Zn2CdHgS4 (Cm): pressure required for a given density

Calculations with r2SCAN in VASP 6.6.1 were used to find at which pressure the density of Zn2CdHgS4 (Cm) came to 5.617 g/cm³, within 0.040 g/cm³. Calculations could be carried out only at 0, 1.5, 3 and 6 GPa.

The first run, at 0 GPa, gave 5.273 g/cm³. The result up to this point was too low. Because pressure raises the density, the setting was changed to 1.5 GPa. This gave 5.389 g/cm³. A linear estimate from the last two runs gave about 4.4 GPa, and the calculation was therefore made at 3 GPa, the nearest setting, yielding 5.498 g/cm³. The straight line through the two most recent results crossed the target near 4.6 GPa. At 6 GPa, the nearest available setting, the result was 5.701 g/cm³. No setting met the tolerance. The target of 5.617 g/cm³ fell between the results for the neighbouring settings 3 GPa and 6 GPa, yet both missed it. 6 GPa came closest, at 5.701 g/cm³. Linear interpolation between the two placed the target at about 4.8 GPa.